The density of TaNb3Ni8 (P3m1) should come to 10.22 g/cm³ (tolerance 0.01 g/cm³). The biaxial strain in the (10-10) plane is varied, and each setting is calculated with PET-OMAD-S in UPET 0.3.1. We can set up runs at -0.5, 0, +0.5 and +1 % and at no other setting.

Starting at 0 %, the calculation gives 10.27 g/cm³. So far the value is too high. Known from physics: stretching a crystal usually lowers its density. Next run uses +1 % and gives 10.17 g/cm³. On a linear estimate the target lies at about +0.50 %. The closest setting that can be run is +0.5 %: 10.22 g/cm³. That is within the tolerance of the target, so the search stops here.